### Sheets that contain tin screened for a target effective electron mass

This entry records the search for a crystal, among 8 sheets that contain tin, with an effective electron mass of 0.59 mₑ, within 0.01 mₑ. The effective electron mass is calculated with PBE+D3(BJ) in CP2K, one candidate at a time.

Earlier calculations provide the minimum direct gap for every candidate, as given in the following table.

| candidate | form | minimum direct gap (eV) |
|---|---|---|
| GeSnS4 | 2 layers | 1.12 |
| SnSeS | 2 layers | 1.14 |
| GeSn3S8 | single layer | 1.23 |
| SnSe2 | single layer | 1.13 |
| GeSn2Se6 | single layer | 0.35 |
| MgSn5O6 | 2 layers | 1.76 |
| SnS2 | 3 layers | 1.66 |
| ZnSn7O8 | 2 layers | 1.39 |

In earlier results for sheets that contain tin, those with a larger minimum direct gap have, for the most part, a larger effective electron mass. The selection of candidates takes this into account.

The initial calculation, for SnSe2, returns 0.32 mₑ. With the value too low, MgSn5O6 is chosen next for its larger minimum direct gap of 1.76 eV. The calculation returns 0.59 mₑ. With this result inside the tolerance, the crystal sought has been found after two runs.